Locating a target density among crystals of space group Pm-3m

To identify which of 11 crystals of space group Pm-3m reaches a density of 8.08 g/cm³, within 0.60 g/cm³, the candidates are calculated in turn with PBEsol in VASP.

Values of the mean atomic mass are known for all candidates and are summarised below.

| candidate | mean atomic mass (u) |
|---|---|
| Li3ClO | 14 |
| Li3BrO | 23 |
| Ru | 101 |
| Mo3N4 | 49 |
| Yb | 173 |
| YbB6 | 34 |
| Pt | 195 |
| Ir | 192 |
| Se | 79 |
| Hg | 201 |
| Pd3PbC | 108 |

For crystals of space group Pm-3m, a higher mean atomic mass has mostly been found together with a higher density. The next candidate is chosen on this basis.

The search starts with Ru, giving 10.99 g/cm³.

This is too high, so a crystal with a lower mean atomic mass is taken next: Mo3N4, with 49 u. It gives 7.91 g/cm³.

With this result, the search is concluded. This crystal meets the target.